This section describes a search over 10 crystals of space group C2/c. The target is a band gap of 3.446 eV, with a tolerance of 0.060 eV, and each band gap is computed with PBE in VASP, one candidate at a time. For every candidate we already know the mean atomic mass, as listed below.

```
candidate,mean atomic mass (u)
In2AuSn2,132.81
KFeSe2,63.22
Ta2NbC3,81.81
KFeTe2,87.54
FeGeO3,35.29
Ag3PO4,52.32
Zn3P2O8,29.70
KFeS2,39.77
Li5HfP3,34.01
CaNiSi2O6,25.09
```

In crystals of space group C2/c, as earlier results show, the band gap mostly decreases as the mean atomic mass becomes higher. This served as our guide in the search. Our first candidate, FeGeO3, gives a band gap of 0.000 eV. The last result falls short, so we go to Zn3P2O8, where the mean atomic mass is lower (29.70 u). The calculation gives 3.420 eV. This crystal therefore meets the requirement, which completes the search after two runs.